Which share of Si replaced by P gives Si3Ge (Cm) a lattice parameter a of 14.52 Å, within 0.01 Å? To find out, we calculate the lattice parameter a with MACE-MPA-0 in MACE at several settings. We can carry out runs at 0, 4.17, 8.33 and 16.67 % and at no other settings.

Our first calculation is made at 0 %. It gives 14.57 Å.

Starting at an end of the range gave a value that was too high. That leaves a single direction to search in, and the next choice is 4.17 %. It yields 14.52 Å.

This meets the tolerance, and no further runs are needed.